**Matching a set minimum direct gap within crystals that contain selenium**

Using r2SCANh in VASP 6.6.1, the minimum direct gap is calculated candidate by candidate until one of the 13 crystals that contain selenium comes within 0.10 eV of 2.64 eV. The geometries come from an earlier relaxation with r2SCAN.

The mean atomic mass is already known for every candidate and is listed below.

```
candidate      structure  mean atomic mass (u)
Al2SeS2             Imm2                 39.41
InAgSe2            I-42d                 95.16
Zn5Se2S3             R3m                 58.10
Cd2SeS              P3m1                 83.96
BeSeO4               I-4                 25.33
MgCdSe2            P-4m2                 73.66
ScAgSe2            I-42d                 77.69
Zn2Cd2SeS3           R3m                 66.34
In2SeS2             Imm2                 74.55
Cu4Hg2GeSnSe8       Amm2                 92.40
TlBiSe2           I4/mcm                142.83
ZrSnSe2S2             Cm                 72.00
Ge6TeSe5            C2/m                 79.85
```

Earlier results for crystals that contain selenium show that those with a higher mean atomic mass mostly have a smaller minimum direct gap. This guides the choice of candidates. Starting with Ge6TeSe5, the calculation gives 0.47 eV. Too low. The search turns to Zn5Se2S3, whose mean atomic mass of 58.10 u is lower, and finds 2.64 eV. With this result, the search has found its crystal.